The task is to pick out, from 12 crystals that contain oxygen, one with a longitudinal speed of sound of 5.034 km/s within 0.200 km/s. The candidates are calculated singly with SevenNet-l3i5 in SevenNet. Here is the mean atomic mass of each candidate, which we already know:

| candidate | mean atomic mass (u) |
|---|---|
| SnSb2O6 (R3) | 50.9 |
| ZnCdSn2O6 (Cm) | 51.1 |
| Si4GeSnO12 (C2) | 27.5 |
| LiLaTi2O6 (P4/mmm) | 33.8 |
| LuNbSiGeO8 (I-4m2) | 41.4 |
| Mg2Pt3O8 (R-3m) | 58.6 |
| La3Al2GaO9 (P-3m1) | 45.6 |
| BaSrZr2O6 (P4/mmm) | 50.3 |
| W3SeO12 (R-3) | 51.4 |
| LuYO3 (P2/m) | 62.4 |
| YScAl2O6 (R3) | 28.4 |
| Ba3Mg2ZnB3O9F3 (R3) | 36.2 |

Earlier results for crystals that contain oxygen show that those with a higher mean atomic mass mostly have a lower longitudinal speed of sound. We use this to guide the choice.

The search opens with BaSrZr2O6. Its longitudinal speed of sound is 6.922 km/s.

To bring the value down to the target, we chose a crystal with a higher mean atomic mass, namely LuYO3 at 62.4 u. The result is 5.058 km/s.

So this is the crystal we were looking for, and the search ends after two runs.